The task is to find, among 14 crystals that contain zirconium, one with a formation energy of -3.26 eV/atom, within 0.10 eV/atom. Candidates are calculated one by one with r2SCAN in VASP 6.6.1. From earlier calculations, the volume per atom is known for every candidate. It is listed below.

```
candidate              volume per atom (Å³)
Zr2HfS6 (P-3m1)                      19.463
Zr10AlGaSi6 (P-31m)                  18.522
SrZrAl2O6 (P4/mmm)                   10.012
BaSrZrGeO6 (F-43m)                   12.880
Zr2TiNbN2 (Amm2)                     14.520
Zr3Hf3Si2O16 (F222)                  10.450
Zr2HfMoSi4 (Pm)                      16.485
ZrCdCu2Se4 (I-42m)                   24.558
SrZrO2 (R3m)                         19.191
ZrTa5C6 (P-3m1)                      11.425
Zr3Si4SnS2O14 (Pm)                   12.523
ZrHf2TiN4 (I-4m2)                    11.241
ZrPtGe (half-Heusler)                19.584
Zr6CN5 (P2/m)                        12.242
```

Earlier data on crystals that contain zirconium help here. Those with a larger volume per atom tend to have a higher formation energy. So the volume per atom points to the next candidate. Start with Zr10AlGaSi6. Result: -0.77 eV/atom. Too high. Next comes a crystal with a smaller volume per atom, SrZrAl2O6 (10.012 Å³). Result: -3.28 eV/atom. That is close enough to -3.26 eV/atom. This crystal is the answer.